We want the thickness of a film with (100) faces at which the density of states near the Fermi level of TaNbN2 (Imm2) comes to 0.91 states/eV per atom, give or take 0.02 states/eV per atom, and we are finding it with WC in SIESTA 5.4.2. For the geometry, we relied on structures relaxed earlier with PBE. Runs are only possible at 4.4, 5.9, 7.4 and 8.9 Å.

At 5.9 Å, the starting point, the result is 0.56 states/eV per atom. Since the value is too low and one run can't show the direction, we checked 4.4 Å as well, which gives 0.90 states/eV per atom. That result falls inside the tolerance, which completes the search.